## Searching among crystals of space group I-4m2 for a crystal with a set minimum direct gap

Using HSE06 in VASP 6.6.1, I calculate the minimum direct gap of 13 crystals of space group I-4m2 one at a time until one reaches 1.5 eV within 0.2 eV. I took the structures from an earlier relaxation with r2SCAN. The candidates and their known mean atomic mass are as follows.

```
candidate  mean atomic mass (u)
Ga3SbAs2                     80
Ga3In2N5                     51
AlGa2P3                      43
LiLaNb2O7                    40
NbGaO4                       38
In3SbP2                      88
In3P2N                       70
AlGa2Sb3                     89
Sc2H2C                       21
Si2C3                        18
ZnCd4Se5                     91
Hf2TiSiO8                    47
ScTaO4                       48
```

Earlier results for crystals of space group I-4m2 show that those with a higher mean atomic mass mostly have a smaller value of minimum direct gap. I use this to choose the next candidate.

1. I start with In3P2N, which gives 0.3 eV.
2. Too low, so I move to a lower mean atomic mass and pick Ga3In2N5 (51 u). The result is 1.6 eV.

The result lies within the tolerance, so this crystal is the one sought.